Identifying crystals of two elements with a target density

The aim is to identify, from 12 crystals of two elements, a crystal whose density equals 12.65 g/cm³ with a tolerance of 0.40 g/cm³. Candidates are calculated one after another with PBEsol+D3 in Quantum ESPRESSO. The candidates and their known values of the mean atomic mass are given in the following table.

\begin{tabular}{lr}
\hline
candidate & mean atomic mass (u) \\
\hline
TiAs (NiAs type) & 61.4 \\
TiPd (P4/mmm) & 77.1 \\
TiAu (CsCl type) & 122.4 \\
MgS (rock salt) & 28.2 \\
WMo (Cmmm) & 139.9 \\
CuPt (R-3m) & 129.3 \\
NbTe2 (CdI2 type) & 116.0 \\
FeO (rock salt) & 35.9 \\
AgAu (WC type) & 152.4 \\
PdPt (R-3m) & 150.8 \\
MnNi3 (Cu3Au type) & 57.8 \\
TaRu (P4/mmm) & 141.0 \\
\hline
\end{tabular}

For crystals of two elements, earlier data suggest that the density is mostly higher where the mean atomic mass is higher, which is used to direct the search.

The initial calculation, for TiAs, returns a density of 6.08 g/cm³. Since the result lies below the target, the next candidate should have a higher mean atomic mass. The choice is TiAu (122.4 u), giving 12.43 g/cm³. The result agrees with 12.65 g/cm³ within the tolerance, so this crystal is the one sought.